Strain along [11-20] under uniaxial stress needed to reach a target transverse strain for GaIn3Se4 (P3m1)

Goal: find the strain along [11-20] under uniaxial stress at which GaIn3Se4 (P3m1) has a transverse strain of 0.3 % within 0.1 %, using PBE+D3(BJ) calculations in GPAW 26.7.0. At settings other than -2, -1, +1 and +2 %, no runs can be done.

At +2 %, the first run gives -0.5 %. It is known that a crystal that is stretched in one direction usually shrinks across it. With the current value too low, that points to -1 %, and the run there gives 0.2 %. The target of 0.3 % is met within the tolerance, and the search is complete after two runs.